For HgS (zinc blende), the volume per atom should come to 28.0 Å³, within 0.2 Å³. Calculations with WC in SIESTA determine the share of S replaced by Se needed. Calculations are available only at the following settings: 0, 25, 50, 75 and 100 %.

The first run, at 25 %, gives 26.9 Å³. The value is below the target, but the direction is not yet known, so we try 50 %. This gives 27.9 Å³. This lies within the tolerance of the target, so the search ends after two runs.